The aim of this numerical experiment is to find the pressure at which the lattice parameter c of LiNbO3 (R-3c) reaches 13.008 Å, within 0.020 Å, using LDA calculations in SIESTA. Within the present set of calculations, the setting can take only the values 0, 5, 10 and 20 GPa, and values in between are not accessible.

A first calculation at 0 GPa gives a value of 13.510 Å.

As the current result is too high and pressure usually shortens the lattice parameters, the search continues on the side this indicates, with 5 GPa. That run gives 13.378 Å.

Fitting a straight line to the last two results suggests a setting of about 19.0 GPa. The run at 20 GPa, which is closest to this estimate, gives 13.018 Å.

This lies within the tolerance around the target of 13.008 Å, so the search ends here after three runs.